Finding the biaxial strain in its plane that gives GeSnSe2 (single layer) the wanted effective hole mass

At which biaxial strain in its plane does the effective hole mass of GeSnSe2 (single layer) reach 0.27 mₑ, within 0.01 mₑ? We answer this with LDA calculations in CP2K. The workflow accepts only 0, +1.2, +2.4 and +3.6 % as settings, so the answer has to come from this list.

At 0 %, the first calculation yields 0.20 mₑ. Our first run sits at an extreme setting, and its value comes out too low. Only settings on one side remain, so we try +1.2 % next, which gives 0.22 mₑ. A straight line through the last two points meets the target at roughly +4.2 %. At +3.6 %, the nearest setting, we get 0.34 mₑ. A straight line through the last two runs reaches the target at about +2.2 %. The nearest available setting is +2.4 %, which gives 0.27 mₑ. This lies within the tolerance, so the search stops here after four runs.

All runs from this page appear in the following table in the order in which they were made.

```json
[
  {"strain (%)": 0, "hole mass (mₑ)": 0.20},
  {"strain (%)": 1.2, "hole mass (mₑ)": 0.22},
  {"strain (%)": 3.6, "hole mass (mₑ)": 0.34},
  {"strain (%)": 2.4, "hole mass (mₑ)": 0.27}
]
```